Finding the biaxial strain in the (010) plane that gives SnPb2Te2Se (Imm2) a chosen density

For SnPb2Te2Se (Imm2), the density should reach 7.302 g/cm³, within 0.020 g/cm³. The task is to find the biaxial strain in the (010) plane at which this happens. Each run is an r2SCAN calculation in VASP. We were limited to runs at -1.6, -0.8, 0, +0.8 and +1.6 %.

I started at -0.8 %. This gives 7.512 g/cm³. So far the result is too high. Since stretching a crystal usually lowers its density, the next setting should be 0 %. The run with 0 % gives 7.396 g/cm³.

Following a straight line through the last two points, the target lies near +0.65 %. The next run is therefore at +0.8 %. It gives 7.290 g/cm³. This result is within the tolerance of the target. The search ends here.